Screening crystals of space group Fd-3m for a target entropy at 298 K

Among 11 crystals of space group Fd-3m, a crystal is sought whose entropy at 298 K equals 30.59 J/(K·mol of atoms) to within 0.30 J/(K·mol of atoms). Candidates are calculated one after the other with PET-OMAD-S in UPET.

The following table gives the mean atomic mass of every candidate, which is known in advance.

```
candidate	mean atomic mass (u)
HfS2	80.9
ZrS2	51.8
LiZn	36.2
Nb	92.9
LiCd	59.7
LiAl	17.0
VW	117.4
LiGa	38.3
NbW	138.4
SnS2	60.9
TaW	182.4
```

Earlier results for crystals of space group Fd-3m show that those with a higher mean atomic mass mostly have a higher entropy at 298 K. This guides the choice of candidates. A first calculation for Nb yields 37.92 J/(K·mol of atoms). With the value too high, LiZn is chosen next for its lower mean atomic mass of 36.2 u. Its result is 28.78 J/(K·mol of atoms). A straight line through the last two results puts the target at a mean atomic mass of about 47.4 u. Of the remaining candidates, ZrS2 comes nearest (51.8 u), and it gives 28.95 J/(K·mol of atoms). With the value too low, SnS2 is chosen next for its higher mean atomic mass of 60.9 u. Its result is 29.70 J/(K·mol of atoms). The result lies below the target. Moving to a higher mean atomic mass, the next candidate is HfS2, at 80.9 u, and it gives 30.76 J/(K·mol of atoms). This identifies the crystal sought, after five runs.